## Matching a target band gap within crystals that contain potassium

Find one of 8 crystals that contain potassium whose band gap is 0.8 eV, within 0.1 eV. You compute the candidates one after another using WC in Quantum ESPRESSO. You start from structures that were already relaxed with PBEsol.

For each candidate you already know the mean atomic mass, as listed here.

```
candidate         structure  mean atomic mass (u)
K2SnO3                 Pnma                    41
KTaO3      cubic perovskite                    54
K2Ag2TeSe              P4mm                    83
KTcO4                I4_1/a                    33
KAgO2                P2_1/c                    45
KLaHf2O6               Amm2                    63
KCu2Se2              I4/mmm                    65
KBiS2                  R-3m                    78
```

We pick candidates with a simple rule that holds for crystals that contain potassium: a higher mean atomic mass usually comes with a smaller band gap.

The search begins with KTcO4. The calculation yields a band gap of 3.5 eV. The value is too high. Next is K2Ag2TeSe, whose mean atomic mass of 83 u is higher, and the result is 0.5 eV. A straight line through the last two results puts the target at a mean atomic mass of about 78 u. Of the candidates left, KBiS2 comes nearest with 78 u, and it gives 1.4 eV. None of the untried candidates has a mean atomic mass between 78 u and 83 u, the range that the results and the search rule point to. The search therefore ends without a match after three runs. The closest value comes from K2Ag2TeSe: 0.5 eV.